The target is a mean nearest-neighbour distance of 2.5407 Å for InP (zinc blende), to within 0.0007 Å. The setting varied is strain along [001] under uniaxial stress, and each run uses Vashishta in LAMMPS 22 Jul 2025. The data cover the settings -3, -1.5, 0, +1.5 and +3 % and no others.

At −3 %, the starting point, the result is 2.5350 Å. So far the result is too low, and stretching a crystal usually moves its atoms apart. The search therefore moves to 0 %, which gives 2.5411 Å. Here the result is close enough to 2.5407 Å to fall within the tolerance, which ends the search. For exactly 2.5407 Å, interpolating between runs gives a setting of about −0.20 %.